Finding the pressure at which Cr (bcc) reaches a chosen Grüneisen parameter

Using UPET and PET-OMAD-S, we search for the pressure at which Cr (bcc) reaches a Grüneisen parameter of 2.016 within 0.006. Calculations are available only at the following settings: 0, 2, 4, 6 and 8 GPa.

At 0 GPa, the first result is 1.916. Here the first result is too low, and it came from an extreme setting. That leaves settings on one side only. Taking 4 GPa next, we obtain 1.991.

Next, a straight line through the two latest points suggests about 5.3 GPa. The nearest available choice, 6 GPa, yields 2.019. Since this result is within the tolerance of the target, no further run is needed.